# Finding a crystal with a given band gap among crystals that contain rubidium

The question here is which of 15 crystals that contain rubidium has a band gap of 6.32 eV, within 0.30 eV. The band gap is calculated with G0W0@PBE in ABINIT, one candidate at a time. Before these calculations, all structures had been relaxed with PBEsol. The table below gives the mean atomic mass of every candidate, which is known beforehand.

```
candidate,mean atomic mass (u)
RbBr (P6_3/mmc),82.69
RbNaH2O2 (Pm),23.75
RbCl (rock salt),60.46
RbKTe (half-Heusler),84.06
RbNaS (P4/nmm),46.84
RbCdF3 (cubic perovskite),50.97
Rb2Ca2SbAs (P4mm),74.63
Rb2O (antifluorite),62.31
CsRbI2 (P4/mmm),118.04
RbPbBr3 (cubic perovskite),106.48
RbNbO3 (Amm2),45.27
RbPb2AsBr2 (P-6m2),122.43
RbF (rock salt),52.23
RbZnF3 (cubic perovskite),41.57
RbAu3Se2 (P-3m1),139.05
```

We rely on a trend seen in earlier results for crystals that contain rubidium. Those with a higher mean atomic mass mostly have a smaller band gap.

We start with RbPb2AsBr2. Its band gap is 0.37 eV. Too low. Moving to a lower mean atomic mass, the search takes RbZnF3, at 41.57 u, which returns 7.08 eV. From a linear estimate based on the last two results, the target should lie at a mean atomic mass of roughly 50.73 u. We take RbCdF3, whose mean atomic mass of 50.97 u is nearest, and get 6.20 eV. That matches the target of 6.32 eV, so this crystal is the one sought.